This entry searches for the pressure at which MgSnO3 (R-3) has a band gap of 2.86 eV, within 0.02 eV. All runs use PBEsol in the unnamed plane-wave code. Runs are available only at -2, -1, 0, 0.3, 0.7, 1.5, 3, 5, 7.5 and 10 GPa.

The first run is at 0 GPa. It gives 2.74 eV. Too low. A second run at -1 GPa shows which way to go. It gives 2.70 eV. A linear estimate from the last two runs puts the target at about 3.00 GPa. The next run is at 3 GPa, the nearest setting. Result: 2.85 eV. This meets the target of 2.86 eV. No further runs.